We have been determining, by calculation with PBEsol in VASP 6.6.1, which share of Cd replaced by Mg gives Cd4TeSeS2 (Pm) a volume per atom of 26.084 Å³ to within 0.100 Å³. Only the settings 0, 12.5, 50, 87.5 and 100 % were available for runs, and no values between them have been computed.

A first run at 0 % yielded 27.840 Å³. After the first run, made at an extreme of the range, came out too high, the direction of the search was fixed, and the following run at 50 % produced 26.791 Å³.

From a linear estimate based on the last two runs we expected the target at about 84 %, so we ran at 87.5 %, the closest setting available, and obtained 26.088 Å³. Since this is within the tolerance, the search was complete.

For reference, every run mentioned above is collected in the following table in the order it was carried out.

```
share replaced (%),volume per atom (Å³)
0,27.840
50,26.791
87.5,26.088
```